Searching crystals that contain mercury for a chosen band gap

Among 12 crystals that contain mercury, we looked for a crystal whose band gap came to 4.1 eV, to within 0.1 eV, running HSE06 in VASP 6.6.1 for one candidate at a time. We did not relax the structures in these runs. That had been done beforehand with PBEsol. For every candidate the mean atomic mass was on hand from the start, listed in the table below.

| candidate | mean atomic mass (u) |
|---|---|
| Hg4PbTe4Se (R3m) | 159.89 |
| Cd2HgF6 (C2/m) | 59.93 |
| Zn2CdHgS4 (P3m1) | 71.50 |
| NaLiHgTe2 (P-4m2) | 97.14 |
| Hg4TeSe3 (P3m1) | 145.86 |
| Hg2TeSe (R3m) | 151.94 |
| HgAl2Se4 (I-4) | 81.49 |
| MgHgSe2 (P-4m2) | 95.71 |
| Hg4TeS3 (P3m1) | 128.27 |
| Mg2Cd2HgS5 (R3m) | 63.43 |
| Zn4HgTe5 (R3m) | 110.01 |
| HgBiAs (R3m) | 161.50 |

The choice was guided by earlier results for crystals that contain mercury, where those with a higher mean atomic mass mostly had a smaller band gap.

1. Our first calculation was for Zn2CdHgS4 and gave a band gap of 1.8 eV.
2. Since the result was below the target, we moved to a lower mean atomic mass and took Cd2HgF6 (59.93 u), which gave 4.1 eV.

This was the crystal we wanted, so we stopped there.